The question is which of 12 crystals of space group P-4m2 reaches a band gap of 0.61 eV, within 0.10 eV. We answer it by calculating one candidate after the other with G0W0@PBE in VASP. Before these calculations, the structures were relaxed with a different method, PBEsol.

For every candidate the mean atomic mass is known beforehand, and we list it below.

| candidate | mean atomic mass (u) |
|---|---|
| CsMgAgSe2 | 85 |
| Be2TeS | 44 |
| Al3GaSb2As2 | 68 |
| Zn2TeS | 73 |
| MgZnTe2 | 86 |
| GaAl3N4 | 26 |
| HfSn3O8 | 55 |
| GaBAs2 | 58 |
| ZrHfO4 | 56 |
| Al4Sb3As | 69 |
| ZrTiO4 | 34 |
| ZrTiPd2Sn2 | 98 |

To choose the next candidate, we use a trend seen in earlier results for crystals of space group P-4m2: where the mean atomic mass is higher, the band gap is mostly smaller.

The first candidate is GaAl3N4, and its band gap comes out as 4.54 eV. This is too high, so we turn to a crystal with a higher mean atomic mass: CsMgAgSe2, whose mean atomic mass is 85 u. It gives 1.01 eV. The value lies above the target. Moving to a higher mean atomic mass, we calculate MgZnTe2, whose mean atomic mass is 86 u, and get 2.62 eV. The value for MgZnTe2 lies further from the target, which the rule of thumb did not predict. So the mean atomic mass is not all that matters, and we go on. Since we are above the target, we choose a crystal with a higher mean atomic mass. ZrTiPd2Sn2, at 98 u, gives 0.58 eV. This crystal meets the requirement, which completes the search.